At which biaxial strain in the (111) plane does BeO (zinc blende) reach a volume per atom of 6.83 Å³, to within 0.02 Å³? This is settled by PBE calculations run in VASP. Runs can be done at -1.6, -0.8, 0, +0.8 and +1.6 % only.

At +1.6 %, the first calculation returns 7.21 Å³. Result too high at this point. It is known that stretching a crystal usually gives it more volume. Following that, 0 % was tried and gave 7.01 Å³. A straight line through the last two runs reaches the target near -1.44 %. The nearest available setting is -1.6 %, which gives 6.82 Å³. That is within tolerance, so the search stops here.

Every run mentioned above appears in the table below, in run order.

```
strain (%),volume per atom (Å³)
1.6,7.21
0,7.01
-1.6,6.82
```